**How the band gap of ZnSnP2 (I-42d) depends on biaxial strain in the (001) plane: status of the search**

This part concerns ZnSnP2 (I-42d). Using PBEsol calculations in GPAW, I search for the biaxial strain in the (001) plane at which its band gap is 0.616 eV, give or take 0.010 eV. My runs are restricted to -1, 0, +1 and +2 %.

My first calculation was at -1 %. The result is 0.813 eV. Since the first value, taken at one end of the available settings, was too high, the remaining candidates all lie on a single side. Next comes +1 %, and it gives 0.715 eV. The direction was right, but the step was too short. The next run, further on at +2 %, gives 0.612 eV. With that, the target of 0.616 eV is met within the tolerance, after three runs in total. From interpolation between the runs, I put the exact point for 0.616 eV at about +1.96 %.